Exercise: setting the maximum zone-centre phonon frequency without LO shift of TiRu (CsCl type) by changing the pressure

Here the task is to tune the pressure until the maximum zone-centre phonon frequency without LO shift of TiRu (CsCl type) is 235.47 cm⁻¹, within 1.00 cm⁻¹. The runs are done with PBEsol in SIESTA. Keep in mind that runs exist for 0, 3, 6 and 9 GPa only.

We start at 0 GPa and get 226.09 cm⁻¹. With 6 GPa, the next run gives 243.35 cm⁻¹. This is the only direction left, because the first run used the last setting at one end of the range and its value was too low. Drawing a straight line through the last two results, we expect the target at about 3.3 GPa. We run at the closest available setting, 3 GPa, and get 235.58 cm⁻¹. That is close enough to the target of 235.47 cm⁻¹, and we stop after three runs.

To keep track, every run mentioned above is listed here in the order in which it was made.

```
pressure (GPa)  max. phonon at Γ, no LO shift (cm⁻¹)
0                                             226.09
6                                             243.35
3                                             235.58
```